Which of 10 crystals that contain gallium has an effective hole mass of 2.52 mₑ, within 0.10 mₑ? The effective hole mass is calculated for one candidate at a time with PBE in CP2K 2026.2. The calculations start from structures relaxed with another method, PBEsol.

The following table gives the band gap of the candidates. The values come from earlier calculations.

```
candidate	structure	band gap (eV)
LuGa2InO6	P-3m1	1.755
YScGa2O6	P2_1/c	2.333
AlGa2In3N6	P3m1	0.505
Ga2AsP	P-4m2	1.062
Al3Ga2BN6	P31m	3.390
Sc4AlGaAs6	P3m1	0.875
Y3Sc2GaN6	P3m1	0.304
NbGaO4	Pmc2_1	2.068
GaAs	wurtzite	0.423
Y4AlGaAs6	P3m1	0.564
```

Among crystals that contain gallium, a larger band gap has mostly gone with a larger effective hole mass in earlier results. The search uses this to choose among the candidates.

We begin with Y3Sc2GaN6, which gives 0.56 mₑ. This is too low, so a crystal with a larger band gap comes next. It is LuGa2InO6, with a band gap of 1.755 eV, and it gives 2.55 mₑ. This value is close enough to the target of 2.52 mₑ. The search among the crystals ends here.